The search covers 12 germanium vacancies and seeks a defect formation energy of 2.0 eV, within 0.3 eV. The defect formation energy of each candidate is calculated separately with MACE-MPA-0 in MACE. The outward shift of the neighbours of the candidates, as obtained in earlier calculations, is summarised in the following table.

| candidate | crystal structure | defect | mean outward shift of neighbours (Å) |
|---|---|---|---|
| HfGeO4 | Cmmm | Ge vacancy, cell of 23 atoms | 0.247 |
| Si3Ge5 | P3m1 | Ge vacancy (site 1 of 5), cell of 31 atoms | -0.609 |
| Ge2Sn5C3 | P3m1 | Ge vacancy (site 1 of 2), cell of 29 atoms | -0.303 |
| GeH | – | Ge vacancy, sheet, cell of 35 atoms | -1.995 |
| SiGe | P6_3mc | Ge vacancy (site 2 of 2), cell of 31 atoms | -0.260 |
| SiGe2Sn | P3m1 | Ge vacancy (next to 1 Si and 3 Sn), cell of 31 atoms | -0.421 |
| SiGe5N8 | I-4 | Ge vacancy (site 2 of 2), cell of 27 atoms | 0.084 |
| Si2Ge | P3m1 | Ge vacancy (site 1 of 4), cell of 47 atoms | -0.218 |
| Ag2GeO3 | Pmmn | Ge vacancy, cell of 23 atoms | 0.330 |
| Si7Ge3Sn2 | P3m1 | Ge vacancy (site 2 of 3), cell of 35 atoms | -0.007 |
| Ge3N4 | Fd-3m | Ge vacancy (6-fold site), cell of 27 atoms | 0.161 |
| Si5Ge2 | Cm | Ge vacancy (site 3 of 4), cell of 41 atoms | -0.616 |

The choice of candidates is guided by earlier results for germanium vacancies, in which a larger outward shift of the neighbours mostly coincides with a higher defect formation energy.

1. For the Ge vacancy in SiGe2Sn, the first candidate, the calculation gives 0.8 eV.
2. Too low a value calls for a larger outward shift of the neighbours, so the Ge vacancy in Si2Ge (-0.218 Å) follows. It gives 2.6 eV.
3. A linear estimate from the last two results puts the target near an outward shift of the neighbours of -0.286 Å. The nearest remaining candidate is the Ge vacancy in Ge2Sn5C3 (-0.303 Å), which yields -0.4 eV.
4. This result is too low, so the next candidate has a larger outward shift of the neighbours: the Ge vacancy in SiGe, with -0.260 Å. It gives 2.2 eV.

This crystal matches the target 2.0 eV, so the search stops here after four runs.